Setting the volume per atom of W5Ge3 (P6_3/mcm) by adjusting the biaxial strain in the (0001) plane

We want the biaxial strain in the (0001) plane at which W5Ge3 (P6_3/mcm) has a volume per atom of 15.362 Å³, give or take 0.020 Å³, and find it with PET-MAD-S 1.6 in UPET 0.3.1. Any answer must be taken from the settings that can actually be run, which are 0, +0.75, +1.5 and +2.25 %.

At 0 %, the first value obtained is 15.219 Å³. So far the result is too low, and we know that stretching a crystal usually gives it more volume. That points to +0.75 % as the next setting. It gives 15.360 Å³. That is close enough to the target of 15.362 Å³, and the search stops after two runs.